To see at which thickness of a film with (11-20) faces ZrMoN2 (P-6m2) attains a density of states near the Fermi level of 0.69 states/eV per atom, within 0.01 states/eV per atom, we run a sequence of calculations with PBE in CP2K. Before these calculations, the structures had been relaxed with a different method, PBEsol. The calculations are limited to a fixed set of settings, namely 4.4, 5.9, 7.3 and 8.8 Å, and no values in between are available.

Starting at 8.8 Å, we find 0.50 states/eV per atom. The first run used a setting at one end of the available range, and its value came out too low. Only settings on one side remain, so the next run uses 7.3 Å. It gives 0.61 states/eV per atom. The last step went the right way but not far enough, so we go on to 4.4 Å. This gives 0.74 states/eV per atom. The target lies between the results at 4.4 Å and 7.3 Å, so we try 5.9 Å, which lies between them. It gives 0.69 states/eV per atom. That meets the tolerance, and we can stop after four runs.